Which of 8 crystals of the CsCl type that contain niobium reaches a density of 5.74 g/cm³, within 0.20 g/cm³? We answer this with LDA in SIESTA 5.4.2, calculating one candidate at a time. The mean atomic mass is available in advance for every candidate and appears in the table below.

| candidate | mean atomic mass (u) |
|---|---|
| NbW | 138.37 |
| NbAg | 100.39 |
| TiNb | 70.39 |
| NbRu | 96.99 |
| NbMo | 94.43 |
| NbCu | 78.23 |
| TaNb | 136.93 |
| LiNb | 49.92 |

For crystals of the CsCl type that contain niobium, earlier results link a higher mean atomic mass to a higher density in most cases, and the choice of the next candidate follows this trend. For NbMo, the first candidate, the calculation yields 9.76 g/cm³. Too high, so we choose LiNb, whose mean atomic mass is lower at 49.92 u. Its result is 5.74 g/cm³. This is the crystal the search looks for, so the search stops.